Which of 12 crystals that contain zinc has a density of 4.78 g/cm³, within 0.08 g/cm³? The density is calculated with PET-OMat-S in UPET, one candidate at a time. For every candidate the mean atomic mass is known in advance:

```
candidate    structure  mean atomic mass (u)
BaZn2P2          P-3m1                 66.01
ZnHgS2          P6_3mc                 82.52
ZnHgPb6Te8        P2/m                158.12
ZnSnO3            C2/m                 46.42
ZnTe               R3m                 96.49
Zn3Hg2Se3S2        R3m                 89.84
Zn3BeS4           P3m1                 41.67
Zn6Te2SeS3        P3m1                 68.55
ZnSiAs2          I-42d                 60.83
Zn5HgTe6            Pm                107.76
Zn2CdSe2S           Cm                 72.20
ZnHg3S4          P-43m                 99.42
```

For crystals that contain zinc, earlier results link a higher mean atomic mass to a higher density in most cases, which helps pick the next candidate.

The first candidate is Zn2CdSe2S, with a density of 4.93 g/cm³. Since the value is too high, Zn6Te2SeS3 is tried next for its lower mean atomic mass of 68.55 u. It gives 4.78 g/cm³. A match. Search finished after two runs.